## Selection of a crystal with a prescribed band gap from crystals with the antifluorite structure

This entry documents a search among 10 crystals with the antifluorite structure for a band gap of 3.8 eV (tolerance 0.2 eV), evaluating candidates individually with r2SCAN in Quantum ESPRESSO. The geometries used here were obtained from an earlier relaxation with PBEsol. The mean atomic mass, known for all candidates, is given in the table below.

| candidate | mean atomic mass (u) |
|---|---|
| Na2O | 20.7 |
| Ti2Ni | 51.5 |
| Li2O | 10.0 |
| V2Ni | 53.5 |
| Li2S | 15.3 |
| Rb2O | 62.3 |
| Rb2S | 67.7 |
| K2O | 31.4 |
| Ti2Co | 51.6 |
| K2S | 36.8 |

The search draws on a tendency seen in earlier results for crystals with the antifluorite structure, where those with a higher mean atomic mass mostly have a smaller band gap. For K2O, the first crystal calculated, the band gap is 2.2 eV. Since the result is below target, Li2S is chosen for its lower mean atomic mass of 15.3 u. It gives 3.9 eV. This value lies within the tolerance, which identifies the crystal sought. The search stops after two runs.